Calculations with PET-OMat-S in UPET were used to find, among 8 crystals of space group Cm that contain tin, one whose transverse speed of sound is 2.361 km/s, within 0.070 km/s. One candidate was calculated at a time. Below, each candidate is given with its mean atomic mass, which was known in advance.

| candidate | mean atomic mass (u) |
|---|---|
| Si4GeSn2C5 | 40.20 |
| GeSn3C2 | 75.46 |
| Si7Ge4Sn | 50.49 |
| Ge4SnC | 70.21 |
| Ge2SnPb | 117.79 |
| SiGe3Sn2 | 80.57 |
| CdAg2SnTe3S | 107.71 |
| In2CdSnAs3P | 89.56 |

The candidates were chosen with the help of earlier results for crystals of space group Cm that contain tin, in which a higher mean atomic mass mostly goes together with a lower transverse speed of sound.

The search was started with Si4GeSn2C5, which gave 4.572 km/s. Too high a result was obtained, and the next candidate, In2CdSnAs3P, was picked for its higher mean atomic mass of 89.56 u. Its result is 2.209 km/s. A straight line through the last two results puts the target at a mean atomic mass of about 86.38 u. Of the candidates left, SiGe3Sn2 comes nearest (80.57 u), and it gave 2.628 km/s. The search has been stopped without a match. From the results so far and the rule that guided the search, the wanted crystal should have a mean atomic mass between 80.57 u and 89.56 u, but none of the untried candidates falls in that range. The closest result was that of In2CdSnAs3P, with 2.209 km/s.